We searched 13 crystals of space group Pmmn for a volume per atom of 10.80 Å³ (within 0.40 Å³). The volume per atom of each candidate was computed in turn with PBEsol in VASP 6.6.1.

The mean atomic mass is already known for every candidate and is listed below.

```
candidate   mean atomic mass (u)
HfTiGe2                    92.90
CsAg2IBrCl                 98.48
CaMnO2                     31.75
PtSi                      111.58
PdIr                      149.32
ScInN2                     46.95
ZrTiN2                     41.78
TaVNi4                     77.78
ScGaN2                     35.67
ZrHfO4                     55.62
ScAlN2                     24.99
NiPd                       82.56
Au3Pb                     199.53
```

For crystals of space group Pmmn, earlier results indicate that the volume per atom is mostly larger where the mean atomic mass is higher. We rely on this when choosing candidates.

Calculating PtSi first, we find a volume per atom of 14.33 Å³. This is too high, so we turn to a crystal with a lower mean atomic mass: TaVNi4, whose mean atomic mass is 77.78 u. It gives 11.99 Å³. Drawing a straight line through the last two points, we expect the target at a mean atomic mass of roughly 60.59 u. ZrHfO4, at 55.62 u, is the nearest of those remaining and gives 10.94 Å³. The result falls within the tolerance, so this is the crystal the search was after.